At which pressure does the lattice parameter b of TiNbGe4 (F222) come to 8.318 Å, within 0.020 Å? This was answered with PBE calculations in CP2K 2026.2. Runs were possible only at 0, 5, 10 and 20 GPa.

The first run, at 0 GPa, gave 8.743 Å. It is known that pressure usually shortens the lattice parameters. Because the current value was too high, 5 GPa was chosen next. It gave 8.608 Å.

From a straight line through the last two points, the target lay at about 15.7 GPa. A run at the nearest available setting, 20 GPa, returned 8.317 Å. As this lay within the tolerance, the search stopped here, having used three runs.

All runs described above are listed below in the order in which they were made.

| pressure (GPa) | b (Å) |
|---|---|
| 0 | 8.743 |
| 5 | 8.608 |
| 20 | 8.317 |